Among 10 crystals that contain calcium, the aim is to find one with a mean nearest-neighbour distance of 1.6432 Å, within 0.0400 Å, by calculating the mean nearest-neighbour distance with r2SCAN+D4 in the unnamed code for one candidate after another.

For every candidate the mean atomic mass is already known, as listed below.

```json
[
  {"candidate": "CaCl2", "structure": "Pnnm", "mean atomic mass (u)": 36.99},
  {"candidate": "Ca2ZnO3", "structure": "P-3m1", "mean atomic mass (u)": 32.26},
  {"candidate": "SrCa3O4", "structure": "Pm-3m", "mean atomic mass (u)": 33.98},
  {"candidate": "CaCdF4", "structure": "P4/mmm", "mean atomic mass (u)": 38.08},
  {"candidate": "CaMg5N4", "structure": "C2", "mean atomic mass (u)": 21.76},
  {"candidate": "CaBeO4", "structure": "P2_1/c", "mean atomic mass (u)": 18.85},
  {"candidate": "CaMgO4", "structure": "P2_1/c", "mean atomic mass (u)": 21.40},
  {"candidate": "Ca2AuN", "structure": "Cmcm", "mean atomic mass (u)": 72.78},
  {"candidate": "CaI2", "structure": "Pnnm", "mean atomic mass (u)": 97.96},
  {"candidate": "CaAl4O7", "structure": "C2/c", "mean atomic mass (u)": 21.67}
]
```

The choice is guided by earlier results for crystals that contain calcium: in these, a higher mean atomic mass mostly comes with a larger mean nearest-neighbour distance.

The first candidate is SrCa3O4, and its mean nearest-neighbour distance comes out as 2.4453 Å. That is too high, so a crystal with a lower mean atomic mass comes next: CaBeO4, whose mean atomic mass is 18.85 u. It gives 1.6671 Å. Since this is within the tolerance of the target value, this crystal is the one that was looked for, found after two runs.